Finding the pressure for a target mean nearest-neighbour distance in Ba2Ag2SeC (P-6m2)

At which pressure does the mean nearest-neighbour distance of Ba2Ag2SeC (P-6m2) come to 2.712 Å? The answer is found by calculations with PBEsol in GPAW. A deviation of up to 0.001 Å is accepted. Calculations are restricted to the settings 0, 0.5, 1 and 1.5 GPa.

At 1.5 GPa, the first run gives 2.700 Å. The value so far is too low. Since pressure usually brings the atoms closer together, the next setting is taken from the side this points to. That setting is 1 GPa. It gives 2.706 Å. A straight line through the last two runs reaches the target at about 0.50 GPa. The nearest available setting is 0.5 GPa. The run at 0.5 GPa gives 2.712 Å. The result matches the target of 2.712 Å within the tolerance. No further runs are needed.